Searching among films with (11-20) faces for a crystal with a chosen ionisation energy

Using the unnamed code with PBE, the workflow calculates the ionisation energy of 11 films with (11-20) faces one by one until it finds a value of 6.2 eV, within 0.1 eV. For each candidate, the band gap is known from previous calculations. The values are as follows.

```
candidate,crystal structure,film,band gap (eV)
ScInN2(11-20),P3m1,7.1 Å,1.32
Al2TeC(11-20),R3m,9.0 Å,0.49
NaHClF(11-20),R3m,6.1 Å,4.78
Al2Ga3Sb5(11-20),R3m,4.4 Å,1.13
AlInSbAs(11-20),P3m1,6.5 Å,0.77
BaSrO2(11-20),R-3m,5.7 Å,0.92
CdSnTe3(11-20),R3m,8.9 Å,0.76
Zn6Cd2S7O(11-20),–,"8 Å, O at the surface",1.94
Cd2Hg2Te3Se(11-20),R3m,6.9 Å,0.95
CsKY2F8(11-20),–,"8 Å, Cs at the surface",6.36
MgO(11-20),wurtzite,9.9 Å,3.11
```

For films with (11-20) faces, a larger band gap has mostly been found together with a higher ionisation energy in earlier results. The search uses this to decide which candidate to calculate next.

1. Starting the search, CsKY2F8(11-20) is calculated first and gives 7.4 eV.
2. Since the result lies above the target, a crystal with a smaller band gap is taken next: NaHClF(11-20), at 4.78 eV, which gives 6.8 eV.
3. From the last two points, a linear estimate suggests a band gap of roughly 3.20 eV. The candidate nearest to this is MgO(11-20), with 3.11 eV, and its result is 5.7 eV.

After three runs, the workflow stops without a crystal that meets the target of 6.2 eV. The results and the search rule both point to a band gap between 3.11 eV and 4.78 eV, but no candidate left untried lies there. Of the crystals computed, MgO(11-20) came nearest, with 5.7 eV.